In this exercise, the band gap of 11 crystals of space group P-4m2 that contain oxygen is calculated one at a time with revTPSS in VASP until one comes within 0.200 eV of 1.988 eV. Before these calculations, the structures had been relaxed with another method, PBEsol. Each candidate's mean atomic mass is given below. It does not need to be calculated:

```json
[
  {"candidate": "ScSbO4", "mean atomic mass (u)": 38},
  {"candidate": "ScTaO4", "mean atomic mass (u)": 48},
  {"candidate": "ScNbO4", "mean atomic mass (u)": 34},
  {"candidate": "Hf2GeSnO8", "mean atomic mass (u)": 56},
  {"candidate": "Hf3GeO8", "mean atomic mass (u)": 61},
  {"candidate": "HfVO4", "mean atomic mass (u)": 49},
  {"candidate": "NbInO4", "mean atomic mass (u)": 45},
  {"candidate": "TaInO4", "mean atomic mass (u)": 60},
  {"candidate": "HfGeSn2O8", "mean atomic mass (u)": 51},
  {"candidate": "YNbO4", "mean atomic mass (u)": 41},
  {"candidate": "Zr2HfNbO8", "mean atomic mass (u)": 48}
]
```

The choice is guided by earlier results for crystals of space group P-4m2 that contain oxygen, where a larger band gap is mostly found together with a higher mean atomic mass.

1. First, ScTaO4 is calculated, giving 2.606 eV.
2. The result is too high, so the search moves to a lower mean atomic mass. For NbInO4, with 45 u, the value is 2.070 eV.

That is within the tolerance, so this crystal is the answer, found after two runs.